Setting the lattice parameter b of MgZnCd2S4 (Pmmm) by adjusting the pressure

This search targets a lattice parameter b of 5.2087 Å (within 0.0080 Å) for MgZnCd2S4 (Pmmm) by varying the pressure. All runs use r2SCAN in the unnamed plane-wave code. Calculations were feasible at 0, 3, 6 and 9 GPa and at no other setting.

I start at 3 GPa and obtain 5.2626 Å. At this point my result was too high. It is known that pressure usually shortens the lattice parameters, so the next setting I chose was 9 GPa, and it yielded 5.1669 Å.

A straight line through the last two runs reaches the target at about 6.4 GPa. The nearest available setting is 6 GPa, which gives 5.2118 Å. This matches the target of 5.2087 Å within the tolerance, so I stopped the search after three runs.